The aim of this search is to find the biaxial strain in the (0001) plane at which the density of ZrC (P6_3mc) reaches 5.46 g/cm³, within 0.01 g/cm³. Each setting is checked by a calculation with PBEsol in VASP 6.6.1. The available settings are -3, -2, -1 and 0 %, and runs at any other setting are not possible.

The first run, at -1 %, gives 5.40 g/cm³. The value obtained so far is too low. Because stretching a crystal usually lowers its density, the search moves to -2 %, which gives 5.43 g/cm³.

A straight line through the last two runs reaches the target at about -3.0 %. The nearest available setting is -3 %, which gives 5.46 g/cm³. Since the result falls inside the tolerance, the search is complete after three runs.